## Looking through crystals of space group C2/m for a target effective hole mass

Here is how I searched the 12 crystals of space group C2/m for one with an effective hole mass of 0.40 mₑ, to within 0.09 mₑ. Each effective hole mass was calculated separately with PBEsol in VASP. From earlier calculations, the band gap of each candidate is already known, as the table below shows.

```
candidate,band gap (eV)
Sc2AlGa2N5,1.2
YGaN2,1.5
Ba2SiGeF12,6.0
K2LaScTe4,1.0
Bi3Se4Br,0.9
Mn3Se2S,0.4
ScAl2In3N6,1.8
LiAg7O4,0.5
V2ZnCdO7,2.1
LaYO3,3.9
Li2Cu2AgCl5,1.1
SiGe4SnN8,1.5
```

For crystals of space group C2/m, earlier results show the band gap and effective hole mass mostly rise together: where the band gap is larger, the effective hole mass is mostly larger as well. That guided the choice.

To begin with I took YGaN2, which gave 0.55 mₑ. That is too high, so next I took a crystal with a smaller band gap: Sc2AlGa2N5, whose band gap is 1.2 eV. It gave 0.56 mₑ. Contrary to the rule of thumb, Sc2AlGa2N5 took the value further from the target, which shows that the band gap does not decide everything. The search went on nonetheless. Since the result was above the target, I moved to K2LaScTe4, with a smaller band gap of 1.0 eV, and got 0.36 mₑ. That makes this crystal the one being looked for, and the search stops here.